Biaxial strain in the (0001) plane required for a target volume per atom in CaPd4O8 (R-3m)

Calculations with r2SCAN in VASP 6.6.1 were used to find the biaxial strain in the (0001) plane at which the volume per atom of CaPd4O8 (R-3m) came to 14.31 Å³, to within 0.03 Å³. Runs were available for -3, -1.5, 0, +1.5 and +3 %, and only for these.

At 0 %, the starting point, the result was 14.13 Å³. The value so far was too low. Because stretching a crystal usually gives it more volume, the next run used +3 %, which gave 14.44 Å³. The straight line through the last two points crossed the target at about +1.7 %. At +1.5 %, the nearest setting, the result was 14.30 Å³. At +1.5 % the value was 14.30 Å³, close enough to 14.31 Å³ to end the search.

Every run mentioned above appears in the table that follows, ordered as it was carried out.

```
strain (%)  volume per atom (Å³)
0                          14.13
3                          14.44
1.5                        14.30
```